## Matching a set band gap among crystals that contain silicon

Using PBEsol in CP2K, candidates from 10 crystals that contain silicon are calculated in turn to find a band gap of 2.274 eV, within 0.200 eV. Geometries come from an earlier relaxation with r2SCAN. Each candidate is listed with its mean atomic mass, which is already known.

| candidate | mean atomic mass (u) |
|---|---|
| SiGeO4 (P321) | 27.5 |
| HfZn2SiO6 (R3) | 43.3 |
| ZrSiO4 (R-3m) | 30.6 |
| Co3RuSi8 (R-3m) | 41.9 |
| Pd2SiGe (Pmc2_1) | 78.4 |
| SiO2 (Pbcn) | 20.0 |
| YAgSi (P-62m) | 75.0 |
| Si3SnO8 (C2/m) | 27.6 |
| HfTaSiC (R3m) | 99.9 |
| CoNiRuSi6 (Imm2) | 43.0 |

Earlier results for crystals that contain silicon show that those with a higher mean atomic mass mostly have a smaller band gap. This guides the choice.

Starting with SiO2: 5.696 eV.

That is too high, so the next candidate should have a higher mean atomic mass: YAgSi, with 75.0 u, which gives 0.000 eV.

Since the value is too low, HfZn2SiO6 is tried next for its lower mean atomic mass of 43.3 u. It gives 3.364 eV.

Target 2.274 eV not reached. The rule behind the search and the results to date point to a mean atomic mass between 43.3 u and 75.0 u. No untried candidate lies there. The closest result came from HfZn2SiO6, with 3.364 eV.